## Matching a set density among crystals of space group Pmm2 that contain oxygen

Among 16 crystals of space group Pmm2 that contain oxygen, one with a density of 9.37 g/cm³, within 0.10 g/cm³, is sought. Each candidate gets its own PBEsol calculation in CP2K 2026.2.

Known mean atomic mass of each candidate:

```
candidate   mean atomic mass (u)
Ti2SnPb3O9                 65.34
ZrHf2NbO8                  55.76
ZrTi2Pb3O9                 63.50
ScTaPb2O6                  73.63
ZrTiPb2O6                  64.95
ZrHf2SiO8                  50.36
BaZr2PbO6                  62.30
HfTi2Pb3O9                 69.32
BaSn2PbO6                  67.79
BaSrZrTiO6                 46.00
KLaZr2O6                   45.64
BaTi2PbO6                  53.63
Sr2TiSnO6                  43.78
BaHf2PbO6                  79.75
Ca2ZrTiO6                  31.52
AuSn2BiO6                  73.94
```

Guide for the choice: in earlier results for crystals of space group Pmm2 that contain oxygen, mean atomic mass and density mostly rise together, a higher mean atomic mass with a higher density.

First candidate: BaSrZrTiO6, with a density of 5.70 g/cm³. To raise the result, the next crystal has a higher mean atomic mass: BaHf2PbO6, at 79.75 u. Its calculation gives 9.33 g/cm³. That matches the target of 9.37 g/cm³ within the tolerance. Search done after two runs.